Problem: which of the 9 films that contain germanium has a work function of 4.616 eV, to within 0.020 eV? The work function is calculated with PBEsol in the unnamed plane-wave code, one candidate at a time.

For reference, earlier calculations provide the mean nearest-neighbour distance of every candidate:

```
candidate,crystal structure,film,mean nearest-neighbour distance (Å)
MnReGe2(001),P2_1,9.6 Å,2.390
LaCuAuGe2(100),I-4m2,6.4 Å,2.631
TiGe2(100),Fddd,11.2 Å,2.568
VGe2(11-20),P6_222,6.3 Å,2.524
CoNiSiGe(100),P2_1,9.0 Å,2.279
Hf5Si2Ge3Te5(100),–,"10 Å, Si at the surface",2.778
Pd2SiGe(010),Pmc2_1,12.3 Å,2.435
W2MoSiGe5(001),C2,6.7 Å,2.555
CoRuSiGe(100),P2_1,4.6 Å,2.347
```

For films that contain germanium, earlier results show the work function is mostly smaller where the mean nearest-neighbour distance is larger. That points the way.

Candidate 1 is CoNiSiGe(100), with a work function of 4.791 eV. Above target, so the next candidate has a larger mean nearest-neighbour distance. This is MnReGe2(001), at 2.390 Å, giving 4.662 eV. Linearly, the target corresponds to a mean nearest-neighbour distance of about 2.430 Å. Among the remaining crystals, Pd2SiGe(010), with 2.435 Å, is nearest. It gives 4.374 eV. After three runs, the search ends without a match. The results and the guiding rule place the wanted mean nearest-neighbour distance between 2.390 Å and 2.435 Å, but no remaining candidate lies within these bounds. Closest was MnReGe2(001), with 4.662 eV.